# The biaxial strain in the (100) plane that gives Si3Ge (P2/m) a chosen density

For Si3Ge (P2/m), the aim is to locate the biaxial strain in the (100) plane at which the density equals 3.18 g/cm³ within 0.01 g/cm³. The runs below were done with r2SCAN in the unnamed plane-wave code. For this question the available runs cover -2.4, -1.6, -0.8 and 0 % only.

At 0 %, the starting point, the calculation yields 3.14 g/cm³.

The value so far is too low, and since stretching a crystal usually lowers its density, the next setting to try is -0.8 %, which gives 3.18 g/cm³.

This meets the target of 3.18 g/cm³ within the tolerance, and the search is complete.